A worked example: thickness of a film with (100) faces and the maximum atomic spin moment of Fe2As (P4/nmm)

For Fe2As (P4/nmm), we look for the thickness of a film with (100) faces that gives a maximum atomic spin moment of 2.374 μB (within 0.006 μB). Calculations with WC in GPAW will tell us. The structures used here were not relaxed with the same method. They had been relaxed with PBEsol first. The available settings are 3.6, 5.4, 7.1 and 8.9 Å. No values in between can be computed here.

Run one, at 8.9 Å, gives 2.462 μB. The first run sat at the edge of the available settings. Its result was too high, so every remaining candidate lies on one side. We try 7.1 Å and get 2.388 μB. The last step went the right way, but not far enough. So we go further, to 3.6 Å. It gives 2.205 μB. The target lies between the results at 3.6 Å and 7.1 Å. So we try 5.4 Å, which lies between them. It gives 2.374 μB. That is within the tolerance, so the search ends.